It was to be found at which share of In replaced by Ga the transverse speed of sound of InP (zinc blende) comes to 3.54 km/s, within 0.05 km/s. For this, calculations were run with PBEsol in VASP 6.6.1. No runs can be made at settings other than 0, 25, 50, 75 and 100 %.

A first run was made at 75 % and gave 3.25 km/s. Too low a value was obtained, and one run does not show which way to go. A second run at 25 % gave 2.79 km/s. The direction was wrong, so the search turned to the other side, to 100 %, which gave 3.57 km/s. With this result the target of 3.54 km/s is reached within the tolerance, and the search was ended after three runs. From interpolation between the runs, about 97.7 % would be needed for exactly 3.54 km/s.

Below, each of the runs is listed in the order in which it was done.

```
share replaced (%)  transverse speed of sound (km/s)
75                                              3.25
25                                              2.79
100                                             3.57
```